Matching a set minimum direct gap within crystals of space group R3m

Which of these 11 crystals of space group R3m has a minimum direct gap of 3.279 eV, within 0.050 eV? We find out by calculating one candidate after another with PBEsol in SIESTA 5.4.2. All structures were first relaxed with r2SCAN. The calculations here then started from them.

Known beforehand, the mean atomic mass of the candidates:

| candidate | mean atomic mass (u) |
|---|---|
| Na2Ti3Cl8 | 36 |
| Sc2In2BN5 | 40 |
| AlInSbP | 74 |
| YSc3InN5 | 41 |
| Si7Ge | 34 |
| MgScGaO4 | 29 |
| ZnCd4Se2S3 | 77 |
| Tl3AsSe3 | 132 |
| AlInAsP | 62 |
| Sc4ZnAs4S | 58 |
| Ga3B2As5 | 61 |

The choice is guided by earlier results for crystals of space group R3m, in which a higher mean atomic mass mostly meant a smaller minimum direct gap.

First candidate: Sc4ZnAs4S. Its minimum direct gap comes out at 1.235 eV. The result is below the target, so we move to a lower mean atomic mass. MgScGaO4 has 29 u and gives 3.259 eV. So this is the crystal we were looking for.